### Matching a set mean nearest-neighbour distance among crystals of space group R3m

The question is which of 14 crystals of space group R3m reaches a mean nearest-neighbour distance of 2.3234 Å, within 0.0300 Å. Candidates are calculated one after another using PBE in CP2K 2026.2.

For guidance, the known mean atomic mass of all candidates:

| candidate | mean atomic mass (u) |
|---|---|
| Si9Sn5 | 60.5 |
| Si3SnO8 | 27.6 |
| Mn2TeSe | 79.1 |
| GaAlN2 | 31.2 |
| Hf2Si3Ge4C | 74.4 |
| AlGaIn2As3N | 70.6 |
| AlInAsP | 61.9 |
| HfTi2Ta2N5 | 70.6 |
| ScInO3 | 41.6 |
| Li2MgSiGe2 | 35.3 |
| BaZrHfSnO6 | 62.2 |
| In4Sb3As | 112.4 |
| Ge2SnPb | 117.8 |
| ZrMoSiN | 57.3 |

Guide for the choice: in earlier results for crystals of space group R3m, mean atomic mass and mean nearest-neighbour distance mostly rise together, a higher mean atomic mass with a larger mean nearest-neighbour distance.

The first candidate is Si9Sn5. Its mean nearest-neighbour distance comes out as 2.4979 Å. The value lies above the target. A lower mean atomic mass is called for, and ScInO3, at 41.6 u, gives 2.1051 Å. A linear estimate from the last two results points to a mean atomic mass near 52.1 u. The closest remaining candidate is ZrMoSiN, at 57.3 u, which gives 2.2998 Å. The search ends here, with this crystal as the answer.